Finding the biaxial strain in the (0001) plane that gives In3P2N (P3m1) a chosen volume per atom

For In3P2N (P3m1), we search for the biaxial strain in the (0001) plane that gives a volume per atom of 22.118 Å³ within 0.050 Å³. The calculations use PBEsol in VASP 6.6.1. The available settings are -1.6, -0.8, 0, +0.8 and +1.6 %, and no others.

We start at 0 % and obtain 21.903 Å³. The value so far is too low. Since stretching a crystal usually gives it more volume, the next run moves to +1.6 %, which gives 22.358 Å³.

The last two runs, joined by a straight line, point to about +0.76 %. At +0.8 %, the nearest available setting, the result is 22.126 Å³. The result meets the target within the tolerance, and the search stops after three runs.